## The search for a specified volume per atom among crystals with the zinc-blende structure

The task is to find, among 14 crystals with the zinc-blende structure, a crystal whose volume per atom is 34.706 Å³, with a tolerance of 0.900 Å³. Each candidate is calculated in turn using PBEsol+SOC in VASP.

The mean atomic mass of each candidate is known already. The values are these:

| candidate | mean atomic mass (u) |
|---|---|
| InAs | 95 |
| AgI | 117 |
| AlAs | 51 |
| CoO | 37 |
| CdSe | 96 |
| CdS | 72 |
| InP | 73 |
| GaN | 42 |
| GaP | 50 |
| BAs | 43 |
| HgTe | 164 |
| MgSe | 52 |
| GaSb | 96 |
| CdTe | 120 |

Since earlier results for crystals with the zinc-blende structure show the volume per atom mostly to be larger when the mean atomic mass is higher, the candidates are chosen with this in mind.

First, InAs is calculated, giving 28.203 Å³.

As the result lies below the target, the next choice is CdTe, with a higher mean atomic mass of 120 u. It gives 34.258 Å³.

Since this agrees with 34.706 Å³, the crystal sought has been found, after two runs.